**Tuning the volume per atom of ZnS (R3m) through the strain along [0001] under uniaxial stress**

Which strain along [0001] under uniaxial stress gives ZnS (R3m) a volume per atom of 19.287 Å³? We accept any result within 0.010 Å³. To find out, we run PBEsol calculations in VASP 6.6.1. Only the following settings can be chosen for a run: -1, -0.5, 0, +0.5 and +1 %.

Our starting point is 0 %. There the calculation gives 19.240 Å³. The current value is too low. Here the physics helps, since stretching a crystal usually gives it more volume. The next setting is therefore +1 %. It gives 19.339 Å³. Let us use a straight line through the last two results. It suggests about +0.47 %. The closest setting we can run is +0.5 %. The result there is 19.288 Å³. This result is within the tolerance. No more runs are needed.